Using UPET at the PET-OMat-S+D3(BJ) level, we calculate the transverse speed of sound of 8 crystals of space group P-6m2 one at a time until a value of 2.3 km/s, within 0.1 km/s, is found. The mean nearest-neighbour distance of each candidate, known from earlier calculations, is listed below.

| candidate | mean nearest-neighbour distance (Å) |
|---|---|
| CsZnP | 2.82 |
| Cs2V2I3Br3 | 2.96 |
| CsZnSb | 3.08 |
| SrScGeH | 2.43 |
| La2Se2S | 2.89 |
| CsZnAs | 2.91 |
| Sc5GaN6 | 2.12 |
| LaScO3 | 2.22 |

For crystals of space group P-6m2, earlier data suggest that the transverse speed of sound is mostly lower where the mean nearest-neighbour distance is larger, which is used to direct the search. The initial calculation, for LaScO3, returns a transverse speed of sound of 2.9 km/s. The result is above the target, so SrScGeH, with a larger mean nearest-neighbour distance of 2.43 Å, is calculated next and gives 2.7 km/s. A straight line through the last two results places the target at a mean nearest-neighbour distance of about 2.85 Å. Of the remaining candidates, CsZnP (2.82 Å) comes closest and gives 2.1 km/s. On the basis of the results obtained and the rule guiding the search, the sought crystal is expected to have a mean nearest-neighbour distance between 2.43 Å and 2.82 Å. None of the remaining untested candidates falls within this interval, and the search therefore ends without a match after three runs. The closest result was obtained for CsZnP, at 2.1 km/s.